Tuning the density of Hf3Ti2MoN6 (Pm) by biaxial strain in the (010) plane

The task is to find the biaxial strain in the (010) plane at which Hf3Ti2MoN6 (Pm) has a density of 10.58 g/cm³, to within 0.01 g/cm³. The calculations use MACE-MPA-0 in MACE 0.3.16. The calculations can be set up for the following settings and no others: -2.4, -1.6, -0.8 and 0 %.

At 0 %, the first calculation yields 10.39 g/cm³. The value so far is too low. Since stretching a crystal usually lowers its density, the next run uses -0.8 %. It gives 10.48 g/cm³. The linear estimate from the last two runs is about -1.69 %. We use the closest setting, -1.6 %, and get 10.58 g/cm³. The value is close enough to the target, so the search ends after three runs.